The question here is which of the 10 crystals of space group P-62m comes to a Grüneisen parameter of 1.203, to within 0.020. Calculations are done one candidate at a time, with PBEsol in VASP.

Values of bulk modulus from earlier calculations are listed for every candidate below.

```
candidate  bulk modulus (GPa)
Na5Mg                      11
Mg5Cd                      42
BaNaP                      36
NaLi5                      12
NaSrP                      41
NaCaP                      45
SrAs                       44
SrP                        49
Ru2Si                     272
NaMg5                      30
```

For crystals of space group P-62m, earlier results link a higher bulk modulus to a larger Grüneisen parameter in most cases, so candidates were chosen with this in mind.

NaMg5 is calculated first and gives 1.449. The value is above the target, so Na5Mg is chosen for its lower bulk modulus of 11 GPa. Its result is 1.214. The search ends with this crystal, whose result is within the tolerance.